This entry tracks a search over strain along [0001] under uniaxial stress for Ba3AsPO8 (R3m). The target is an effective hole mass of 3.02 mₑ within 0.01 mₑ, and each run uses PBE in VASP. Available settings for the runs: 0, +1.5, +3 and +4.5 %, and no others.

Run 1, at 0 %, comes out at 2.77 mₑ. With the starting run at the edge of the range and its value too low, all remaining candidates lie on one side. Result for +1.5 %: 2.85 mₑ. From the last two runs, a linear estimate gives roughly +4.7 %. The closest setting that can be run is +4.5 %, and it yields 3.02 mₑ. Close enough to 3.02 mₑ. Done after three runs.